The question is which biaxial strain in the (0001) plane gives WMo3Te5Se3 (P3m1) a minimum direct gap of 0.88 eV, within 0.02 eV. It is answered by calculations with HSE03, carried out in VASP. The structures used had previously been relaxed with rev-vdW-DF2. Calculations are available only at the following settings: -3, -1.5, 0 and +1.5 %.

The first run, at 0 %, gives 1.02 eV. That exceeds the target, but one point alone does not indicate which way to go. A second run at −1.5 % gives 1.19 eV. A linear estimate based on the last two runs gives about +1.2 %. Taking the nearest available setting, +1.5 %, the result is 0.87 eV. As this falls within the tolerance, the search is complete.